Reaching a chosen minimum direct gap in ScInCu2O4 (C2/m) by adjusting biaxial strain in the (010) plane

The question here concerns ScInCu2O4 (C2/m): what biaxial strain in the (010) plane brings its minimum direct gap to 1.42 eV, give or take 0.01 eV? Calculations with PBEsol, carried out in VASP, provide the answer. The calculations, however, can only be carried out at -4.5, -3, -1.5 and 0 %, and at no other settings.

We begin at 0 %, where the calculation yields 1.25 eV.

An extreme setting was used for the first run, and the value it produced is too low. This leaves settings on one side only, and the natural next step is −1.5 %. That run gives 1.33 eV.

Drawing a straight line through the two latest results, we expect the target near −3.2 %. We therefore run at −3 %, the closest setting available, and obtain 1.39 eV.

The previous step moved toward the target without reaching it. We therefore continue to −4.5 %, where the result is 1.42 eV.

The result is close enough to the target value of 1.42 eV to fall within the tolerance, and the search is complete after four runs.